We had 12 crystals of space group P4/mmm and wanted one with a volume per atom of 13.337 Å³, give or take 0.200 Å³. Each candidate took its own LDA calculation in SIESTA, one after the other. For every candidate the mean atomic mass was on hand from the start, listed in the table below.

\begin{tabular}{lr}
\hline
candidate & mean atomic mass (u) \\
\hline
TiNb4Ru5 & 92.5 \\
Mn6NiIr & 72.6 \\
ZrSn3O6 & 54.3 \\
K2TaSbO6 & 47.7 \\
InHgO & 110.5 \\
Al2NiRu & 53.4 \\
YInN2 & 57.9 \\
Zr2CN & 52.1 \\
CuPt & 129.3 \\
Ta2CuW & 152.3 \\
TiAlRh2 & 70.2 \\
InAg6Au & 119.9 \\
\hline
\end{tabular}

Earlier work on crystals of space group P4/mmm had shown that a higher mean atomic mass mostly meant a larger volume per atom, so we chose accordingly.

1. The search began with TiNb4Ru5, at 14.992 Å³.
2. It was too high, so we went for a crystal with a lower mean atomic mass. That was TiAlRh2, at 70.2 u, and it came out at 13.581 Å³.
3. With the result above the target, we chose YInN2, which had a lower mean atomic mass at 57.9 u, and got 13.399 Å³.

So this was the crystal we had been looking for.